We search 11 crystals of space group Cm that contain phosphorus for a formation energy of -0.559 eV/atom, within 0.020 eV/atom, calculating one candidate at a time with PBE in GPAW.

The following table gives the volume per atom of every candidate, as found in earlier calculations.

```json
[
  {"candidate": "Al2GaPN2", "volume per atom (Å³)": 13.893},
  {"candidate": "AlInP2", "volume per atom (Å³)": 23.376},
  {"candidate": "Ta2SbPS2", "volume per atom (Å³)": 19.547},
  {"candidate": "Al3In3Sb4P2", "volume per atom (Å³)": 29.465},
  {"candidate": "Al2In3As4P", "volume per atom (Å³)": 26.238},
  {"candidate": "Al2AsP", "volume per atom (Å³)": 22.214},
  {"candidate": "Ga3AsP2", "volume per atom (Å³)": 22.154},
  {"candidate": "Al3In3Bi3As2P", "volume per atom (Å³)": 30.619},
  {"candidate": "Al6SbAs3P2", "volume per atom (Å³)": 23.585},
  {"candidate": "Al2GaP3", "volume per atom (Å³)": 21.057},
  {"candidate": "In4As3P", "volume per atom (Å³)": 28.588}
]
```

Within crystals of space group Cm that contain phosphorus, those with a larger volume per atom have in earlier results mostly shown a higher formation energy, so the volume per atom serves as a guide when choosing among the candidates.

We start with Al6SbAs3P2 and obtain a formation energy of -0.464 eV/atom.

That is too high, so the next candidate should have a smaller volume per atom: Ga3AsP2, with 22.154 Å³, which gives -0.386 eV/atom.

Contrary to the rule of thumb, Ga3AsP2 takes us further from the target. The volume per atom evidently does not decide everything, and we go on from here. Since the result is above the target, we turn to a crystal with a smaller volume per atom, namely Ta2SbPS2 (19.547 Å³). It gives -0.605 eV/atom.

A straight line through the last two results puts the target at a volume per atom of about 20.095 Å³. Of the candidates left, Al2GaP3 comes nearest with 21.057 Å³, and it gives -0.561 eV/atom.

This crystal satisfies the target of -0.559 eV/atom, which ends the search.